# Finding the biaxial strain in the (001) plane that gives a target Fermi velocity for HfN (rock salt)

Calculations with PBEsol in the unnamed code were used to find the biaxial strain in the (001) plane at which the Fermi velocity of HfN (rock salt) is 10.828 ×10⁵ m/s, within 0.030 ×10⁵ m/s. Only 0, +1, +2 and +3 % can be run, and nothing in between.

A first run at 0 % yields 11.016 ×10⁵ m/s. Result of the first run is too high, and it was taken at the outermost setting. The search therefore continues on the only side left, with +2 %, giving 10.646 ×10⁵ m/s. A straight-line estimate through the last two runs gives about +1.0 %. Running the nearest setting, +1 %, yields 10.824 ×10⁵ m/s. The target was 10.828 ×10⁵ m/s, and this result is within the tolerance, which ends the search.